## A crystal with a chosen ionisation energy among films that contain antimony

I ask which of 12 films that contain antimony has an ionisation energy of 5.60 eV, within 0.07 eV, and calculate the ionisation energy for one candidate at a time with LDA in SIESTA. Before these calculations I relaxed the crystal structures with a different method, r2SCAN. Earlier calculations give the following values of band gap for the candidates.

```
candidate,crystal structure,film,band gap (eV)
GeSnSb2Te5(010),Cm,12.4 Å,0.564
ScNiSb(110),half-Heusler,12.8 Å,0.176
Ga2InSb3(100),I-4m2,4.4 Å,0.790
AlGaSbAs(11-20),P3m1,4.2 Å,1.617
In2SbAs(11-20),P3m1,6.7 Å,0.735
AlGa2SbAs2(11-20),P3m1,6.2 Å,0.253
NaSbO3(100),Pnma,11.0 Å,0.814
CdSb(010),Pbca,12.4 Å,0.466
Al2Ga3Sb4As(100),Imm2,4.3 Å,0.854
Al5SbAs3P(11-20),R3m,4.0 Å,1.951
Ga3Sb2P(100),Imm2,4.2 Å,1.273
Sr2Ca2BiSbO(100),I4mm,9.5 Å,0.472
```

Earlier results for films that contain antimony show that those with a larger band gap mostly have a higher ionisation energy, and I use this to guide the choice.

1. A first calculation, for AlGa2SbAs2(11-20), gives an ionisation energy of 5.13 eV.
2. The result stays under the target, so the next candidate should have a larger band gap. For Sr2Ca2BiSbO(100), with 0.472 eV, I get 2.41 eV.
3. This goes against the rule: Sr2Ca2BiSbO(100) lies further from the target than before. So band gap alone does not settle the matter, and I continue. To bring the value up I take Al5SbAs3P(11-20), whose band gap of 1.951 eV is larger. It yields 5.65 eV.

This is the crystal I was looking for.